### Strain along [001] under uniaxial stress needed for a chosen uniaxial stress in Na5InSe2S2 (P2_1)

Which strain along [001] under uniaxial stress brings the uniaxial stress of Na5InSe2S2 (P2_1) to 0.09 GPa within 0.02 GPa? Runs with PBEsol in VASP answer this. The search is limited to -1, -0.5, +0.5 and +1 %. Runs at other settings are not possible.

At -1 %, the first run gives -0.20 GPa. So far the result is too low. We know that more stretching needs more tensile stress. This points to -0.5 %, which gives -0.11 GPa. A linear estimate from the last two runs points to about +0.61 %. We run the nearest setting, +0.5 %, and get 0.10 GPa. That matches 0.09 GPa within the tolerance, and the search is done.

The runs appear below in the order in which they were done.

```
strain (%)	uniaxial stress (GPa)
-1	-0.20
-0.5	-0.11
0.5	0.10
```